Tuning the volume per atom of Pt2Ge3 (Pnma) through the strain along [001] under uniaxial stress

To find the strain along [001] under uniaxial stress at which Pt2Ge3 (Pnma) attains a volume per atom of 17.37 Å³, within 0.01 Å³, we performed a series of PET-OMAD-S calculations with UPET 0.3.1. Since runs are possible only at 0, +0.8, +1.6 and +2.4 %, the answer is restricted to these values.

Starting at 0 %, we obtain 17.28 Å³.

It is known that stretching a crystal usually gives it more volume. As the current result was too low, this pointed to +0.8 % as the next setting, and the run there gave 17.31 Å³.

Drawing a straight line through the last two points suggests that the target is reached at roughly +2.40 %. At the nearest available setting, +2.4 %, the calculation yields 17.37 Å³.

The result is thus within the tolerance, and the search concluded after three runs in total.